Problem: from 11 crystals that contain oxygen, find a crystal with a band gap of 7.3 eV (tolerance 0.2 eV). The band gap is computed with GLLB-SC in GPAW for one candidate at a time. The structures were not relaxed with the method used here but were obtained earlier with HSE06.

For all candidates the mean atomic mass is known in advance:

```
candidate  structure  mean atomic mass (u)
WO3           P4/nmm                  58.0
ZrTiO4          Pmmm                  33.8
CaSi2O5         C2/c                  22.0
SrHfO3        I4/mcm                  62.8
K2CO3       P6_3/mcm                  23.0
HfTiO4         I-4m2                  48.4
Ba2ZrTiO6       Cmcm                  51.0
Li2O            Pnma                  10.0
TiZnO3        I4/mcm                  32.2
BaTiO3           R3m                  46.6
CaO        rock salt                  28.0
```

For crystals that contain oxygen, earlier results suggest that a higher mean atomic mass usually comes with a smaller band gap, so the choice follows that trend.

We start with TiZnO3, which gives 3.4 eV. Since the value falls short of the target, we turn to a crystal with a lower mean atomic mass, Li2O (10.0 u). Its result is 9.6 eV. A linear estimate places the target near a mean atomic mass of 18.2 u. The next candidate is CaSi2O5 (22.0 u), the closest of those remaining, with a result of 8.6 eV. The result is above the target. The next candidate should have a higher mean atomic mass, and CaO (mean atomic mass 28.0 u) gives 7.3 eV. This matches the target of 7.3 eV within the tolerance. The crystal sought has been found.